**Finding a crystal with a wanted minimum direct gap among sheets that contain selenium**

The question is which of 10 sheets that contain selenium has a minimum direct gap of 0.9 eV, within 0.1 eV. We calculate the minimum direct gap with PBE+D3(BJ) in GPAW 26.7.0, one candidate at a time. The table below lists the mean nearest-neighbour distance of each candidate, taken from earlier calculations.

```
candidate                        form  mean nearest-neighbour distance (Å)
Y2Te2Se           parallel, Te over Y                                 2.96
YBiSe2S                  single layer                                 2.79
MoSe2      parallel, Se over a hollow                                 2.53
Ga3SeS2                  single layer                                 2.38
SiSnSe2S2                single layer                                 2.44
ReSeS                    single layer                                 2.42
Mo5Te3Se7                    2 layers                                 2.56
Bi2Te2Se                     3 layers                                 3.05
SnSe2         turned 180°, Se over Se                                 2.72
Al2SeS                   single layer                                 2.39
```

We let earlier results guide the search. For sheets that contain selenium, those with a larger mean nearest-neighbour distance have mostly shown a smaller minimum direct gap.

1. Our first calculation was for ReSeS. Its minimum direct gap is 1.4 eV.
2. The target lies lower, so we went to a crystal with a larger mean nearest-neighbour distance: Mo5Te3Se7, at 2.56 Å, which gives 1.0 eV.

This is within the tolerance, so this crystal is the one sought.